Setting the band gap of GeSe (single layer) by adjusting the share of Se replaced by S

The aim is to find the share of Se replaced by S giving GeSe (single layer) a band gap of 1.9 eV, accurate to 0.1 eV. Each run is an MS2 calculation in GPAW. The crystal structures were relaxed beforehand with PBE. The set of possible runs is fixed: 0, 25, 50, 75 and 100 %.

The first run, at 25 %, gives 1.3 eV. That falls short of the target. To find out which way to go, we add a run at 0 %, and it gives 1.2 eV. That moved away from the target, so we turn round and try 50 %, on the other side, which gives 1.5 eV. The last step went the right way but not far enough, so the next run is at 100 %, further on. It gives 1.9 eV. The result lies within the tolerance, which ends the search after four runs.